This section asks which strain along [0001] under uniaxial stress gives Ti2Ta2NbC5 (R3m) a volume per atom of 10.47 Å³, within 0.01 Å³, and answers it with PBEsol calculations in VASP. Calculations can be done at -3, -2, -1 and 0 % and at no other setting.

Starting at 0 %, the result is 10.57 Å³.

It is known that stretching a crystal usually gives it more volume. With the current value too high, the search continues at −2 %, which yields 10.47 Å³. This agrees with 10.47 Å³ to within the tolerance, and the search is complete.